A target net spin moment per atom among films with (001) faces that contain iron

This section seeks, among 11 films with (001) faces that contain iron, one whose net spin moment per atom is 2.72 μB within 0.06 μB. Each candidate is calculated in turn with PBE in VASP 6.6.1. All calculations start from structures relaxed earlier with PBEsol.

For each candidate, the density of states near the Fermi level is already known from earlier calculations and is given in the following table.

| candidate | crystal structure | film | DOS within 0.2 eV of the Fermi level (states/eV per atom) |
|---|---|---|---|
| CrFe2MoSi4(001) | – | 9 Å, Cr at the surface | 0.72 |
| FeCo2Ru(001) | – | 8 Å, Ru at the surface | 1.03 |
| Fe7Mo2(001) | – | 13 Å, Mo at the surface | 1.01 |
| FeCo(001) | – | 8 Å, Fe at the surface | 0.81 |
| FeCo2(001) | I4/mmm | 21.3 Å | 1.01 |
| Cd3Fe2O5(001) | – | 12 Å, Fe at the surface | 0.82 |
| FeMoSi2(001) | P2_1 | 4.7 Å | 0.89 |
| FeCo3(001) | – | 14 Å, Fe at the surface | 1.16 |
| FeCo2Pt(001) | – | 9 Å, Fe at the surface | 0.95 |
| Ta2Fe7(001) | – | 13 Å, Ta at the surface | 1.03 |
| Fe(001) | bcc | 4.3 Å | 1.20 |

The choice of the next candidate draws on earlier results for films with (001) faces that contain iron: there, a higher density of states near the Fermi level mostly accompanies a larger net spin moment per atom.

1. Starting with FeMoSi2(001), the calculation gives 0.64 μB.
2. Too low a result points to a higher density of states near the Fermi level, and FeCo3(001), at 1.16 states/eV per atom, is calculated next, yielding 1.87 μB.
3. Since the value is too low, a crystal with a higher density of states near the Fermi level is chosen next. This is Fe(001), with 1.20 states/eV per atom, and it gives 2.75 μB.

With this result inside the tolerance, the search among crystals ends after three runs.